The question is which of 14 films with (11-20) faces has an ionisation energy of 4.252 eV, to within 0.100 eV. The ionisation energy is calculated for one candidate at a time with WC in SIESTA.

The table below gives the band gap of every candidate, taken from earlier calculations.

| candidate | crystal structure | film | band gap (eV) |
|---|---|---|---|
| Bi(11-20) | R-3m | 6.9 Å | 0.3 |
| AlInAs2(11-20) | R3m | 6.3 Å | 0.4 |
| AgInTe2(11-20) | R3m | 4.7 Å | 1.6 |
| K4NaCl5(11-20) | R-3m | 8.8 Å | 4.8 |
| LuScBiSb(11-20) | R3m | 4.3 Å | 0.4 |
| InBP2(11-20) | R3m | 7.4 Å | 0.6 |
| MgZn2N2(11-20) | P-3m1 | 6.6 Å | 0.7 |
| SiGe2Sn(11-20) | R3m | 6.2 Å, H-capped | 1.3 |
| CsBiF6(11-20) | – | 8 Å, F at the surface | 2.6 |
| Zn2TeS(11-20) | R3m | 8.1 Å | 2.0 |
| LuF3(11-20) | P-3m1 | 5.8 Å | 6.5 |
| LaOF(11-20) | R-3m | 4.0 Å | 4.2 |
| Si7C(11-20) | P3m1 | 7.3 Å | 0.4 |
| MgGeSb2(11-20) | P3m1 | 4.4 Å | 0.8 |

Earlier results for films with (11-20) faces show that those with a larger band gap mostly have a higher ionisation energy, which guides the choice here. The calculation for SiGe2Sn(11-20), the first candidate, gives 4.682 eV. Too high. Moving to a smaller band gap, we try MgZn2N2(11-20) (0.7 eV), which gives 4.183 eV. That is the one. Two runs in all.